Which of the crystals of three elements has the wanted density?

The search covers 10 crystals of three elements, looking for a density of 5.46 g/cm³ within 0.30 g/cm³. I calculated the density for one candidate at a time, with PBE in CP2K. The table below gives the mean atomic mass of each candidate, which was known in advance.

| candidate | structure | mean atomic mass (u) |
|---|---|---|
| Ba2HfS4 | I4/mmm | 83.1 |
| Ga2CO | P3m1 | 41.9 |
| KAsS2 | R-3m | 44.5 |
| TaNb5N6 | C2/m | 60.8 |
| Y2Al3N5 | Immm | 32.9 |
| W3GeSn5 | Fmm2 | 135.3 |
| Cd2TeO | P3m1 | 92.1 |
| Al3NiRh | P3m1 | 48.5 |
| Tl3BrCl2 | P-6m2 | 127.3 |
| PdPtGe2 | P4mm | 111.7 |

For crystals of three elements, earlier results suggest a trend: the mean atomic mass and the density tend to rise together, so those with a higher mean atomic mass mostly have a higher density. This guides which one to pick.

Starting with Tl3BrCl2, the calculated density is 5.85 g/cm³. The value is too high. Going to a lower mean atomic mass leads to PdPtGe2 at 111.7 u, which gives 11.26 g/cm³. The result for PdPtGe2 moved away from the target, against the rule of thumb, so the mean atomic mass is not all that counts. The search goes on. We need a lower value, so we choose Y2Al3N5 with its lower mean atomic mass of 32.9 u. It gives 4.80 g/cm³. A linear estimate from the last two runs gives a mean atomic mass of roughly 41.0 u. The nearest crystal still available is Ga2CO (41.9 u), with a result of 5.38 g/cm³. This crystal is the answer, since its result is within the tolerance of the target.